Tuning the in-plane stress of BaSrTi2O6 (Imm2) by biaxial strain in the (001) plane

Which biaxial strain in the (001) plane brings the in-plane stress of BaSrTi2O6 (Imm2) to 4.467 GPa, within 0.500 GPa? MACE-MPA-0 calculations in MACE are made at several settings to find out. Runs are available only at -1.5, -0.75, +0.75 and +1.5 %.

The first run, at −0.75 %, gives −2.577 GPa. So far the value was too low. The next setting, +1.5 %, lies on the side indicated by the fact that more stretching needs more tensile stress. Its result was 4.552 GPa. The value is close enough to the target, so no further run is needed. The search took two runs.